# Search over biaxial strain in the (111) plane for a set mean nearest-neighbour distance of Cr3Ge (Cu3Au type)

The question is which biaxial strain in the (111) plane brings the mean nearest-neighbour distance of Cr3Ge (Cu3Au type) to 2.54 Å, within 0.01 Å. Calculations with PBEsol in GPAW answer it. The available settings are -2.25, -1.5, -0.75 and 0 %. No others can be run.

The first run, at 0 %, gives 2.56 Å. So far the result is too high. Since stretching a crystal usually moves its atoms apart, the next setting is -1.5 %. It gave 2.52 Å. Fitting a straight line to the last two points puts the target at about -0.75 %. The run at -0.75 %, the nearest option, gives 2.54 Å. The result lies within the tolerance. No further runs are needed.

Run log, in order of execution:

```
strain (%)	mean nearest-neighbour distance (Å)
0	2.56
-1.5	2.52
-0.75	2.54
```